Which of 10 crystals of space group P-1 has a formation energy of -0.826 eV/atom, within 0.090 eV/atom? To find out, I calculated the formation energy for one candidate at a time. I used LDA in SIESTA. For each candidate, the mean nearest-neighbour distance is already known from earlier work. The table shows these values.

```
candidate    mean nearest-neighbour distance (Å)
Y2Sc4AlInN8                               2.2032
Hf2SiGeO8                                 1.8511
TaNbW2Si8                                 2.6168
HfSi2GeO8                                 1.8014
Sn5PbO8                                   2.0970
HfSiGePbO8                                1.8635
Zn3CdSe4O12                               1.8544
ZrHf2PtS8                                 2.4582
Pb2SeS                                    2.9653
ZnSn3O4                                   2.0861
```

We use a trend to guide the search. For crystals of space group P-1, earlier results link a larger mean nearest-neighbour distance to a higher formation energy in most cases. The first crystal to be calculated is HfSi2GeO8. It gives -2.963 eV/atom. This result is too low. So the next candidate should have a larger mean nearest-neighbour distance. I chose TaNbW2Si8, with a mean nearest-neighbour distance of 2.6168 Å. It gives -0.491 eV/atom. The last two results define a straight line. On this line, the target lies at a mean nearest-neighbour distance of about 2.5063 Å. The next candidate is ZrHf2PtS8, with 2.4582 Å. It gives -1.399 eV/atom. After three runs, no matching crystal was found. The search rule and the earlier results set the expected mean nearest-neighbour distance between 2.4582 Å and 2.6168 Å. However, no untried candidate has a mean nearest-neighbour distance in this interval. The nearest result belongs to TaNbW2Si8, with a value of -0.491 eV/atom.